The aim is an in-plane stress of 1.1 GPa for Si3Ge5Sn2 (Imm2), within 0.2 GPa, by changing the biaxial strain in the (001) plane. Each setting was calculated with PBE, using VASP. Since the calculations can only be done at -2, -1, +1 and +2 %, the question really comes down to which of these settings gets closest.

A first run at -2 % gives -2.4 GPa. The current result is too low, and more stretching needs more tensile stress. Putting those two together, the next setting to try was +1 %. It gave 1.1 GPa. That is close enough to 1.1 GPa, so no further runs were needed.